The task is to find the biaxial strain in the (100) plane at which MgCd3Sn2O8 (Pm) has a strain normal to the plane of −0.8 %, within 0.2 %, using SevenNet-l3i5 calculations in SevenNet. The calculations can only be run at a fixed set of settings: -2, -1, +1 and +2 %.

A first calculation is made at +2 %. It returns −1.6 %.

The result so far is too low, and physics points the way: a crystal that is stretched in a plane usually gets thinner across it. Moving accordingly to +1 % gives −0.8 %. With that, the target of −0.8 % is met within the tolerance after two runs.